The biaxial strain in the (001) plane at which ZrHf2TiS8 (P2/m) reaches a target mean nearest-neighbour distance

For ZrHf2TiS8 (P2/m), we search for the biaxial strain in the (001) plane that brings the mean nearest-neighbour distance to 2.489 Å. A result within 0.001 Å counts as a match. The method is SevenNet-0+D3(BJ), and the program is SevenNet 0.13.0. Only the following settings are possible for the runs: -3, -2, -1 and 0 %.

The first run is at 0 %. It gives 2.495 Å. The result was too high, so the setting had to change. From physics, stretching a crystal usually moves its atoms apart. This points to −1 %, which gave 2.489 Å. That is close enough to the target of 2.489 Å. The search stops here.